# The strain along [010] under uniaxial stress that gives Ba2TaBiO6 (C2/m) a chosen volume per atom

The aim is to find the strain along [010] under uniaxial stress at which the volume per atom of Ba2TaBiO6 (C2/m) reaches 15.584 Å³, within 0.020 Å³. Calculations with HSE06 in VASP answer this. Only the settings -4.5, -3, -1.5 and 0 % were available for the runs.

The starting point is 0 %. It gives 15.680 Å³. The result so far is too high. It is known that stretching a crystal usually gives it more volume. The next run therefore uses -1.5 %. It gives 15.578 Å³.

With 15.578 Å³ at -1.5 %, the target is met. Two runs were needed in all. The exact target of 15.584 Å³ would lie at roughly -1.41 %, by interpolation between the runs.